The aim was to find which of 11 point defects in crystals that contain sulfur has a maximum gap near the Fermi level of 1.13 eV, within 0.10 eV. Candidates were calculated one after another using r2SCAN in GPAW. For each candidate, the distance to the site's neighbours has been calculated previously. The values are collected below.

```
candidate,crystal structure,defect,mean distance to neighbours (Å)
BeS,zinc blende,6.25% As,2.21
Zn3Se2S,P3m1,"As-doped, cell of 24 atoms",2.40
ZnS,P6_3mc,25% In,2.66
ZnCdSeS,P3m1,25% In,2.64
Zn3Al2S6,R3,16.7% P,2.33
Ga2GeS,I-42d,"As-doped, cell of 32 atoms",2.47
Cd6Se5S,Cm,20% Cl,2.76
LiHS,Pmc2_1,"Br-doped, cell of 24 atoms",2.51
SnPb4S5,Immm,25% Li,2.84
WSeS,–,"25% Bi, sheet",2.88
YTlS2,R-3m,25% Sn,2.72
```

In earlier results for point defects in crystals that contain sulfur, crystals whose distance to the site's neighbours is larger mostly have a smaller maximum gap near the Fermi level. We rely on this trend when selecting candidates.

Cd6Se5S with 20% Cl was calculated first and gave a maximum gap near the Fermi level of 0.95 eV. To raise the result, the next candidate needed a smaller distance to the site's neighbours. YTlS2 with 25% Sn, with 2.72 Å, gave 0.57 eV. Contrary to the rule of thumb, YTlS2 with 25% Sn moved the result away from the target. Factors other than the distance to the site's neighbours must also play a part. Since the value was below the target, we chose a crystal with a smaller distance to the site's neighbours. The choice was ZnCdSeS with 25% In, at 2.64 Å, which gave 0.38 eV. The value for ZnCdSeS with 25% In moved away from the target, which the rule of thumb did not predict. Other factors besides the distance to the site's neighbours are involved. With the result below the target, we turned to As-doped Ga2GeS, whose distance to the site's neighbours of 2.47 Å is smaller. It yielded 1.04 eV. The search ended with As-doped Ga2GeS, which gave 1.04 eV and met the target of 1.13 eV.